The strain along [11-20] under uniaxial stress at which the Fermi velocity of PtSn (NiAs type) equals 9.789 ×10⁵ m/s within 0.002 ×10⁵ m/s is sought. Calculations are carried out with PBEsol in SIESTA. Only the settings -2, -1, 0, +1 and +2 % are available for runs.

The initial setting is −2 %, for which the calculation gives 9.882 ×10⁵ m/s. Because the first run was placed at the end of the available range and its value was too high, the search is restricted to the settings on one side. The next run uses 0 %, and 9.801 ×10⁵ m/s is obtained. The last step went in the right direction but not far enough, so the next run is made further on, at +2 %. It gives 9.790 ×10⁵ m/s. This result is accepted as within the tolerance, and the search is concluded.